On the choice of pressure for a given elastic constant C12 of CdS (zinc blende)

At what pressure does CdS (zinc blende) attain an elastic constant C12 of 65.52 GPa, to within 1.00 GPa? Calculations with PBEsol in VASP are used to answer this. Within this study, a crystal can be evaluated at 0, 2, 4 and 6 GPa only.

A first calculation is made at 0 GPa and returns 55.57 GPa. The first run used the extreme setting, and the value it gave is too low. Only settings on one side of the range remain, so 2 GPa is tried next. It gives 65.25 GPa. With this result inside the tolerance, the search is complete after two runs.